HfVO4 (Cmmm): which biaxial strain in the (001) plane gives a density of 7.18 g/cm³, to within 0.02 g/cm³? Calculations with CHGNet 0.3.0 in the chgnet package should answer this. The available settings are -3, -1.5, 0, +1.5 and +3 %. No runs are possible between or beyond them.

Run 1, at 0 %, gives 7.07 g/cm³.

The result is too low, and stretching a crystal usually lowers its density. Moved to -1.5 % accordingly, which gives 7.19 g/cm³.

This is close enough to 7.18 g/cm³, so the search ends here, after two runs.

Interpolated between runs: 7.18 g/cm³ exactly at roughly -1.37 %.